A band gap of 2.918 eV, within 0.040 eV, was sought for ZnSe (zinc blende) by varying the thickness of a film with (110) faces. All runs were performed with HSE06 in VASP. The geometries were taken from an earlier relaxation with PBE. Calculations can be performed only at the following settings: 4.1, 8.1, 12.2 and 16.2 Å.

The search was begun at 4.1 Å, where 3.420 eV was obtained.

Since the first run, at the outermost setting, gave too high a value, only one direction was left open. Accordingly, 8.1 Å was examined next, and 2.897 eV was obtained.

The target of 2.918 eV was thus met within the tolerance, and no further runs were made.